This section finds the biaxial strain in the (001) plane at which the in-plane stress of HfCo2Si2 (I4/mmm) comes to 7.6 GPa, within 0.8 GPa, using calculations with PET-OMat-S in UPET 0.3.1. Calculations are available only at -2.4, -1.2, +1.2 and +2.4 %.

The first run, at -2.4 %, gives -8.3 GPa.
So far the value is too low. It is known that more stretching needs more tensile stress, and this points to +1.2 % as the next setting. The calculation there gives 3.9 GPa.
The last two runs, joined by a straight line, point to about +2.3 %. The nearest setting on offer is +2.4 %. It gives 7.1 GPa.
The target is reached within the tolerance, and the search finishes here.